Here the pressure is varied until the mean nearest-neighbour distance of Sr2NbBiO6 (P4/mmm) comes to 2.1774 Å, allowing 0.0040 Å either way. Each run is a PET-OMAD-S calculation in UPET. Only the following settings can be run: 0, 5, 10 and 20 GPa.

Starting at 0 GPa, the calculation gives 2.2139 Å. The value so far is too high. Since pressure usually brings the atoms closer together, the next setting to try is 5 GPa, which gives 2.1897 Å. That moved in the right direction but not far enough. Going further, to 10 GPa, gives 2.1686 Å. The search ends without a match. Settings 5 GPa and 10 GPa are neighbours, and their results bracket 2.1774 Å, yet both fall outside the tolerance. Of the two, 10 GPa comes closest at 2.1686 Å. Interpolating linearly between them puts the target at roughly 7.9 GPa.